Which of 14 crystals that contain carbon reaches a maximum zone-centre phonon frequency without LO shift of 677.1 cm⁻¹, within 20.0 cm⁻¹, is settled by calculation. With PET-OMAD-S in UPET, the candidates are treated one at a time.

Earlier calculations give the mean nearest-neighbour distance of every candidate. These values are collected in the following table.

```
candidate           mean nearest-neighbour distance (Å)
Ge5C3 (P3m1)                                     2.0402
Hf2TiC2N (P-3m1)                                 2.2272
ScNbCS (R3m)                                     2.3147
VWPC (R3m)                                       2.1737
HfMoC (P3m1)                                     2.1679
Ge7C (Pmn2_1)                                    2.2310
Hf3CN2 (C2/m)                                    2.2466
Si2Ge2SnC (I-4m2)                                2.2394
ZnB12C2 (R-3m)                                   1.6708
LiInB2C2 (Imm2)                                  1.8433
Ti3V3Al2C4 (P3m1)                                2.1505
Zr4Sb4C (I4/mmm)                                 2.6315
Cd3Sn3B2C2 (P-6m2)                               2.2992
SiGePbC (R3m)                                    2.1099
```

Earlier results for crystals that contain carbon show that those with a larger mean nearest-neighbour distance mostly have a lower maximum zone-centre phonon frequency without LO shift. This guides the choice of the next candidate.

1. For HfMoC, the first candidate, the calculation gives a maximum zone-centre phonon frequency without LO shift of 634.1 cm⁻¹.
2. The result lies below the target. We therefore turn to a crystal with a smaller mean nearest-neighbour distance, namely SiGePbC (2.1099 Å), and obtain 724.0 cm⁻¹.
3. A straight line through the last two points meets the target at a mean nearest-neighbour distance of about 2.1402 Å. The nearest candidate left, Ti3V3Al2C4 with 2.1505 Å, gives 670.5 cm⁻¹.

This crystal is therefore the one we were looking for.